We search 10 crystals that contain arsenic for a formation energy of −0.24 eV/atom within 0.04 eV/atom. The formation energy of each candidate is calculated separately with SevenNet-0 in SevenNet.

For each candidate, the volume per atom has been calculated before. These values are summarised in the table that follows.

```
candidate	volume per atom (Å³)
Al3Ga2BiAs4 (R3m)	25.19
MnCoAs2P2 (P2/m)	14.42
Al2GaInAsP3 (Cm)	22.76
CaAs2H4O8 (P-1)	11.60
Nb2AsP (Pc)	17.14
Al3GaSbAs2P (Pm)	24.10
Al4As3P (P3m1)	22.85
KMg2Zn2AsO3 (Amm2)	18.08
TaNbAsP (Imm2)	17.00
Ga3SbAs2 (I-4m2)	25.65
```

Among crystals that contain arsenic, a larger volume per atom mostly goes with a higher formation energy. This is known from earlier results. We use it to choose the next candidate.

Starting with Al3Ga2BiAs4, the result is −0.33 eV/atom. The value lies below the target. The next choice is Ga3SbAs2, with a larger volume per atom of 25.65 Å³. It gives −0.26 eV/atom. This crystal meets the target within the tolerance. The search is complete.